### The band gap of crystals that contain boron compared with a target value

Which of 10 crystals that contain boron has a band gap of 4.052 eV, within 0.200 eV? The band gap is calculated with LDA in Elk, one candidate at a time. The crystal structures were relaxed beforehand with rev-vdW-DF2, a different method from the one used for the values here.

For all candidates the mean atomic mass is known beforehand. The table below gives it.

| candidate | mean atomic mass (u) |
|---|---|
| BP (P6_3/mmc) | 20.89 |
| BAs (P6_3/mmc) | 42.87 |
| BN (P-6m2) | 12.41 |
| BSbN2 (P-3m1) | 40.15 |
| AlBPN (P-6m2) | 20.69 |
| BN (P6_3/mmc) | 12.41 |
| MgB2H8 (P-3m1) | 4.91 |
| B2AsN (P-6m2) | 27.64 |
| BSbAs2 (P-3m1) | 70.60 |
| BN (rock salt) | 12.41 |

For crystals that contain boron, previous results suggest a simple guide: where the mean atomic mass is higher, the band gap is mostly smaller. The candidates are picked with this in mind.

1. For BSbAs2, the first candidate, the calculated band gap is 0.000 eV.
2. Since the result lies below the target, we turn to a crystal with a lower mean atomic mass. This is B2AsN, at 27.64 u, and it gives 0.000 eV.
3. That is too low, so the next candidate has a lower mean atomic mass: BN (P-6m2), with 12.41 u. It gives 4.154 eV.

This is close enough to 4.052 eV, so this crystal is the answer to the search.